## Finding a target elastic constant C11 among crystals of space group P3m1

Candidates: 13 crystals of space group P3m1. Target: an elastic constant C11 of 375.7 GPa, within 10.0 GPa. Method MACE-MPA-0, code MACE 0.3.16, one candidate per run. From earlier calculations, the volume per atom values are as follows.

```
candidate     volume per atom (Å³)
YAlP2                       25.388
Ti3V3Al2C4                  11.811
TiWN                        11.997
In2BAsP2                    22.477
Nb6WC2N5                    10.976
In2AsP                      28.084
MoSi4C5                     10.967
Mg3MnZn2O6                  12.518
LuInO3                      12.785
La2LuScO6                   14.448
Al2Cu2Ag2Au3                15.914
HfHgCO                      16.728
GaIn3As2N2                  20.808
```

Trend from earlier results, limited to crystals of space group P3m1: larger volume per atom, mostly lower elastic constant C11. Candidates are picked accordingly. Run 1 is Al2Cu2Ag2Au3. Its elastic constant C11 is 170.9 GPa. To bring the value up, MoSi4C5 is taken next, with a smaller volume per atom of 10.967 Å³. It gives 376.4 GPa. It matches the target of 375.7 GPa. Search complete after two runs.